For ZrSe2 (CdI2 type), the strain along [1-100] under uniaxial stress that gives a maximum zone-centre phonon frequency without LO shift of 246.7 cm⁻¹, within 0.5 cm⁻¹, is sought with PBE+D3(BJ) calculations in GPAW. The search is limited to runs at -2, -1, 0, +1 and +2 %.

Run one: −2 %, with 253.8 cm⁻¹.

The first run used the extreme setting and gave a value that is too high, so only settings on one side remain. The next is 0 %, which gives 248.8 cm⁻¹.

A straight line through the last two runs reaches the target at about +0.8 %. The nearest available setting, +1 %, gives 246.5 cm⁻¹.

The result lies within tolerance, and the search is complete after three runs.